Pressure as a control on the Fermi velocity of LiRh2As (Heusler)

We sought the pressure at which the Fermi velocity of LiRh2As (Heusler) reached 3.10 ×10⁵ m/s to within 0.02 ×10⁵ m/s, using r2SCAN calculations in GPAW. The available runs covered 0, 3, 6 and 12 GPa and no other settings.

Starting at 3 GPa, we obtained 3.02 ×10⁵ m/s. As the value was too low and the direction unclear, we made a second run at 0 GPa. The result was 2.94 ×10⁵ m/s. A linear estimate from the last two runs put the target near 6.0 GPa, so we ran at 6 GPa, the closest setting available. It gave 3.10 ×10⁵ m/s. It was within the tolerance, so the search stopped there.